## SiSe2 (Ibam): finding the right biaxial strain in the (100) plane for a target maximum zone-centre phonon frequency without LO shift

Here's the question. At what biaxial strain in the (100) plane does the maximum zone-centre phonon frequency without LO shift of SiSe2 (Ibam) reach 508.8 cm⁻¹, within 0.9 cm⁻¹? We answer it with r2SCAN+D3(BJ) calculations in GPAW 26.7.0. Runs are possible at -1.5, 0, +1.5 and +3 %. That's the full list.

We start at −1.5 %. That gives 514.4 cm⁻¹.

The first run used the extreme setting. Its value came out too high. That leaves one direction. We try +1.5 % and get 502.8 cm⁻¹.

Put a straight line through those two points. The target sits at roughly −0.1 %. We run 0 %, the nearest setting, and get 508.5 cm⁻¹.

That is within the tolerance. We stop here.

Let's put all the runs in one table, first to last.

```
strain (%)  max. phonon at Γ, no LO shift (cm⁻¹)
−1.5                                       514.4
1.5                                        502.8
0                                          508.5
```